Tuning the density of Ga3As2P (Cm) by strain along [010] under uniaxial stress

The aim is to find the strain along [010] under uniaxial stress at which the density of Ga3As2P (Cm) reaches 4.771 g/cm³, within 0.005 g/cm³. This is determined from PBE calculations in the unnamed plane-wave code. The available settings are limited to -2, -1, 0, +1 and +2 %.

Starting at 0 %, the result is 4.755 g/cm³.

The last result is too low. Given that stretching a crystal usually lowers its density, the search moves to −2 %. This setting yields 4.810 g/cm³.

The last two runs define a straight line that meets the target at about −0.6 %. Running at the nearest available setting, −1 %, gives 4.782 g/cm³.

No setting meets the target. −1 % and 0 % are neighbouring settings whose results bracket 4.771 g/cm³, but neither lies within the tolerance. The closer one is −1 %, with 4.782 g/cm³. A straight line between the two results reaches 4.771 g/cm³ at about −0.6 %.